At what biaxial strain in the (001) plane does the in-plane stress of Zr2Al3Ga3 (I-4m2) come to −1.99 GPa, to within 0.40 GPa? I looked for it with PBEsol, run in GPAW 26.7.0. At the moment the only settings I can compute are -1.6, -0.8, +0.8 and +1.6 %.

Starting at +1.6 %, I got 3.65 GPa.

Right now the value is too high. Since more stretching needs more tensile stress, I moved to −0.8 %. The value there is −2.10 GPa.

This one is within the tolerance. The search is finished.